A hunt through crystals that contain indium for a target bulk modulus

Which of 9 crystals that contain indium has a bulk modulus of 163.9 GPa, within 5.0 GPa? To find out, we calculate the bulk modulus with PET-OMAD-S in UPET, one candidate at a time.

We can start from earlier results, which give the following values of mean nearest-neighbour distance for the candidates.

| candidate | structure | mean nearest-neighbour distance (Å) |
|---|---|---|
| InBP2 | R3m | 2.118 |
| Mg4AlInB12 | Immm | 1.998 |
| Al2In6AsP7 | P3m1 | 2.481 |
| GaIn4As5 | R3m | 2.581 |
| ScInN2 | I4_1/amd | 2.227 |
| In5AsP4 | Cm | 2.553 |
| Al2GaIn2Sb5 | Cm | 2.688 |
| Y2ScInN4 | R3m | 2.335 |
| Cs2InAgBr6 | Fm-3m | 2.935 |

For crystals that contain indium, earlier results show that mean nearest-neighbour distance and bulk modulus tend to move in opposite directions: a larger mean nearest-neighbour distance mostly means a lower bulk modulus. We use this to pick the next candidate.

We start with GaIn4As5, which comes out at 53.5 GPa.

The result is below the target, so we turn to a crystal with a smaller mean nearest-neighbour distance, namely Mg4AlInB12 (1.998 Å), which gives 163.7 GPa.

With this result, the search is over: this is the crystal we wanted, found after two runs.